**Finding the biaxial strain in the (0001) plane that gives Si8Ge3Sn (P3m1) a target in-plane stress**

Using MACE 0.3.16 at the MACE-MPA-0 level, we searched for the biaxial strain in the (0001) plane giving Si8Ge3Sn (P3m1) an in-plane stress of −4.161 GPa, within 0.400 GPa. Calculations can only be run at the following settings: -2.4, -1.2, +1.2 and +2.4 %.

At +2.4 % the result is 3.596 GPa. Because more stretching needs more tensile stress, a result that is too high calls for a move towards +1.2 %. That run gives 1.885 GPa.

From the last two runs, a linear estimate gives roughly −3.0 %. The run at −2.4 %, the closest available, yields −4.171 GPa. This is close enough to −4.161 GPa, and the search ends after three runs.

The table below summarises each run in turn, in the order carried out.

| strain (%) | in-plane stress (GPa) |
|---|---|
| 2.4 | 3.596 |
| 1.2 | 1.885 |
| −2.4 | −4.171 |